# Finding the share of Se replaced by S at which HfSe2 (CdI2 type) reaches the wanted mean nearest-neighbour distance

The task was to find, by calculation with PET-OMat-S+D3(BJ) in UPET 0.3.1, the share of Se replaced by S at which HfSe2 (CdI2 type) has a mean nearest-neighbour distance of 2.5369 Å within 0.0040 Å. Keep in mind that we can run it at 0, 16.7, 50, 83.3 and 100 %, and at no other setting.

I started at 83.3 %, which gave 2.5467 Å. That is too high, and from one run alone it isn't clear which way to go, so the second run was at 50 %. It gave 2.5739 Å.

The linear estimate from the two latest runs is about 95 %. At 100 %, the nearest setting available, the result was 2.5372 Å. This result is close enough to 2.5369 Å, so no further runs are needed. The search took three runs in total.

The table below lists every run from the steps above, in the order they were done.

| share replaced (%) | mean nearest-neighbour distance (Å) |
|---|---|
| 83.3 | 2.5467 |
| 50 | 2.5739 |
| 100 | 2.5372 |